## Finding the pressure at which W4Si7Ge (Amm2) reaches a target lattice parameter a

The lattice parameter a of W4Si7Ge (Amm2) depends on the pressure. Using PBEsol in the unnamed plane-wave code, we search for the setting that brings it to 9.0810 Å, within 0.0060 Å. Runs are available at 0, 2, 4 and 8 GPa and at no other settings.

The first run, at 0 GPa, gives 9.0982 Å.

Because the current value is too high and pressure usually shortens the lattice parameters, the setting is moved accordingly. The run at 2 GPa gives 9.0700 Å. No available setting meets the tolerance. The target of 9.0810 Å falls between the results for the neighbouring settings 0 GPa and 2 GPa, and the closest result is that of 2 GPa, namely 9.0700 Å. Linear interpolation between the two places the target at about 1.2 GPa.